Among 9 crystals that contain lead, we look for a degree of spin polarisation near the Fermi level of 44.93 %, to within 3.00 %, running TPSS in VASP for one candidate after another. Relaxation of the structures had been done with PBE ahead of these runs.

For guidance, the known mean atomic mass of each candidate appears in the following table.

| candidate | structure | mean atomic mass (u) |
|---|---|---|
| Cr3Fe3Pb2 | P-6m2 | 92.2 |
| TiVPb2O6 | P4/mmm | 60.9 |
| TiMnPb2O6 | P4/mmm | 61.3 |
| TiCrPb2O6 | P4/mmm | 61.0 |
| Mn2CdFe4Pb | R-3m | 81.6 |
| BaRu2PbO6 | Imm2 | 64.3 |
| NbRuPb2O6 | P4/mmm | 70.4 |
| TiNbPb2O6 | P4/mmm | 65.1 |
| TiRuPb2O6 | P4/mmm | 65.9 |

For crystals that contain lead, a higher mean atomic mass has mostly gone with a lower degree of spin polarisation near the Fermi level in earlier results. The choice is guided by that. For TiMnPb2O6, the first candidate, the degree of spin polarisation near the Fermi level is 81.07 %. Too high. Turning to a higher mean atomic mass, the next candidate is NbRuPb2O6 (70.4 u), which gives 67.29 %. From the last two results, a straight line points to a mean atomic mass near 85.2 u. Running Mn2CdFe4Pb, at 81.6 u, gives 45.42 %. That matches the target of 44.93 %, so this is the crystal the search was looking for. Total: three runs.